In this exercise we ask at which strain along [0001] under uniaxial stress the volume per atom of GeSnC2 (R3m) reaches 14.853 Å³, within 0.010 Å³. We answer it with PET-OMat-S calculations in UPET. For this exercise, a calculation can be done at 0, +0.8, +1.6 and +2.4 %, but not in between or beyond these values.

We start at 0 %. The result is 14.754 Å³. With the result too low, we use a piece of physics: stretching a crystal usually gives it more volume. That puts the next setting at +1.6 %, and the calculation gives 14.948 Å³.

A linear estimate from the last two runs puts the target at roughly +0.82 %. The nearest setting we can use is +0.8 %, which gives 14.850 Å³. This is within the tolerance, so the search ends here.

The table below lists every run described above, in the order in which it was made.

| strain (%) | volume per atom (Å³) |
|---|---|
| 0 | 14.754 |
| 1.6 | 14.948 |
| 0.8 | 14.850 |